**The biaxial strain in the (0001) plane at which Bi2Te2S (R-3m) reaches a chosen mean nearest-neighbour distance**

For Bi2Te2S (R-3m), the aim was to find the biaxial strain in the (0001) plane at which the mean nearest-neighbour distance reaches 3.0157 Å, to within 0.0010 Å. The calculations were made with PBE+D3(BJ) in Quantum ESPRESSO 7.5. The calculations can only be carried out at -0.8, 0, +0.8 and +1.6 %, so the answer is limited to these settings.

I began at 0 %, which gave 3.0082 Å. It is known that stretching a crystal usually moves its atoms apart. As the value was too low, the next run used +1.6 %, and the result was 3.0216 Å. A linear estimate from the last two runs places the target at about +0.90 %. I ran the nearest available setting, +0.8 %, and obtained 3.0156 Å. With this result the target is met within the tolerance, after three runs.